**Matching a target band gap within crystals that contain iodine**

Which of 16 crystals that contain iodine has a band gap of 1.15 eV, within 0.20 eV? Band gap is calculated one candidate at a time with PBEsol in GPAW 26.7.0. Structures were relaxed beforehand with r2SCAN. The candidates, with mean atomic mass as already known:

| candidate | structure | mean atomic mass (u) |
|---|---|---|
| BiSeI | Pnma | 138 |
| Li3ICl2 | I4/mmm | 36 |
| Cs2TlAuI6 | P4/mmm | 143 |
| CsSnI2Cl | P4/mmm | 108 |
| TlPbI3 | cubic perovskite | 158 |
| AuI | zinc blende | 162 |
| LiI | rock salt | 67 |
| CsAg2I2Br | Cmcm | 114 |
| KHgI3 | cubic perovskite | 124 |
| CsGeIBr2 | P4/mmm | 98 |
| NaI | rock salt | 75 |
| CsAuI3 | I4/mmm | 142 |
| Cs2InAuI6 | P4/mmm | 134 |
| InI | Cmcm | 121 |
| KCdI3 | cubic perovskite | 106 |
| CsAg2IBrCl | Pmmn | 98 |

The choice is guided by earlier results for crystals that contain iodine: where the mean atomic mass is higher, the band gap is mostly smaller.

First candidate: LiI, band gap 4.13 eV. This is too high, so a crystal with a higher mean atomic mass is taken next: Cs2InAuI6, whose mean atomic mass is 134 u. It gives 0.00 eV. The last two results, joined by a straight line, reach the target at a mean atomic mass of approximately 115 u. The next candidate is therefore CsAg2I2Br (114 u), giving 2.16 eV. Linear estimate from the last two results: mean atomic mass about 123 u. Closest remaining is KHgI3, at 124 u, giving 0.00 eV. By a straight line through the last two points, the target lies near 119 u in mean atomic mass. InI (121 u) is nearest and gives 1.17 eV. Done: InI gives 1.17 eV, in five runs.